# Finding a crystal with a wanted formation energy among crystals that contain tellurium

Which of 9 crystals that contain tellurium has a formation energy of -0.2997 eV/atom, within 0.0300 eV/atom? The formation energy is calculated with PBEsol in VASP 6.6.1, one candidate at a time.

Already available for each candidate is its mean atomic mass, as follows.

| candidate | structure | mean atomic mass (u) |
|---|---|---|
| Cd5HgTe3Se3 | Cm | 115.2 |
| Zn2Cd3Hg5Te10 | P1 | 137.3 |
| Zn2HgTe2Se | P3m1 | 110.9 |
| MgZn2Pb3Te6 | P3m1 | 128.5 |
| LiVTe2 | R-3m | 78.3 |
| KLiTe | P6_3/mmc | 57.9 |
| Be2Cd4Te5Se | Pmm2 | 98.7 |
| CdPbTe2 | Fd-3m | 143.7 |
| Sc2TeO2 | I4/mmm | 49.9 |

Within crystals that contain tellurium, mean atomic mass and formation energy mostly rise together in earlier results, with a higher mean atomic mass giving a higher formation energy. This guides which candidate comes next.

Be2Cd4Te5Se comes first. Its formation energy is -0.3509 eV/atom. Since the value is too low, Cd5HgTe3Se3 follows, with its higher mean atomic mass of 115.2 u. The result is -0.3963 eV/atom. Against expectation, the value for Cd5HgTe3Se3 moves off target. Other factors besides mean atomic mass play a part, and the search goes on. Since the value is too low, MgZn2Pb3Te6 follows, with its higher mean atomic mass of 128.5 u. The result is -0.3082 eV/atom. Its result matches the target of -0.2997 eV/atom within the tolerance, and the search stops after three runs.